Our question is simple to state: what biaxial strain in the (11-20) plane brings the density of CdTe (wurtzite) to 5.64 g/cm³, to within 0.01 g/cm³? Calculations with Stillinger-Weber in LAMMPS will tell us. Runs are available at 0, +1, +2 and +3 % and at no other settings.

Our starting point is 0 %, which gives 5.79 g/cm³. The value so far is too high. We know that stretching a crystal usually lowers its density, so the next setting to try is +2 %. It gives 5.64 g/cm³. This result is close enough to the target, so the search stops after two runs.